Target: a band gap of 3.78 eV ± 0.10 eV for KS (P-62m), by adjusting the share of S replaced by O. Calculations: HSE06@PBE, GPAW. The geometries used here were relaxed with PBE in a separate step. Settings available for runs: 0, 33.3, 66.7, 83.3 and 100 %. Intermediate values are not covered.

Starting at 0 %, the result is 2.53 eV. Since the first run already sat at the end of the range and fell short of the target, only settings on one side are left. Next is 33.3 %: 2.73 eV.

The change was in the right direction but too small. A run at 83.3 % yields 3.34 eV. Still short of the target, so we continue in the same direction to 100 % and get 4.03 eV. The search ends without a match. The target of 3.78 eV falls between the results of the neighbouring settings 83.3 % and 100 %, and both miss it by more than the tolerance. 100 % comes closest, at 4.03 eV. Linear interpolation puts the target near 94 %.

Below is the full list of runs described above, in chronological order.

```json
[
  {"share replaced (%)": 0, "band gap (eV)": 2.53},
  {"share replaced (%)": 33.3, "band gap (eV)": 2.73},
  {"share replaced (%)": 83.3, "band gap (eV)": 3.34},
  {"share replaced (%)": 100, "band gap (eV)": 4.03}
]
```